Of 10 crystals that contain arsenic, one is sought whose band gap comes to 0.58 eV, within 0.03 eV. Each candidate is calculated in turn with WC in GPAW. Each candidate's mean nearest-neighbour distance, as found in earlier calculations, appears in the table below.

```
candidate     structure  mean nearest-neighbour distance (Å)
Ga3SbAs2          I-4m2                                2.508
Ga4AsP3           P-43m                                2.389
LiZnAs     half-Heusler                                2.552
BAs            wurtzite                                2.063
GaAs        zinc blende                                2.463
Ga4As3P            Amm2                                2.421
Zn2AsI              R3m                                2.468
SrAsH               R3m                                1.955
GaAlAs2           P-4m2                                2.460
In3AsP2           I-4m2                                2.562
```

Earlier results for crystals that contain arsenic show that those with a larger mean nearest-neighbour distance mostly have a smaller band gap. This guides the choice among the candidates. Starting with BAs, the result is 1.03 eV. Too high, so the search moves to a larger mean nearest-neighbour distance. The choice is Ga4AsP3, with 2.389 Å, which gives 1.18 eV. The rule of thumb fails for Ga4AsP3, whose result moved away from the target. The mean nearest-neighbour distance does not settle the matter alone. Since the value lies above the target, In3AsP2 is chosen next for its larger mean nearest-neighbour distance of 2.562 Å. It yields 0.21 eV. A straight line through the last two results puts the target at a mean nearest-neighbour distance of about 2.496 Å. Of the crystals left, Ga3SbAs2 comes nearest (2.508 Å) and gives 0.00 eV. This goes against the rule of thumb: the value for Ga3SbAs2 lies further from the target. Other factors besides the mean nearest-neighbour distance play a part. Since the value lies below the target, Ga4As3P is chosen next for its smaller mean nearest-neighbour distance of 2.421 Å. It yields 0.59 eV. This crystal meets the target of 0.58 eV within the tolerance and is the one that was looked for.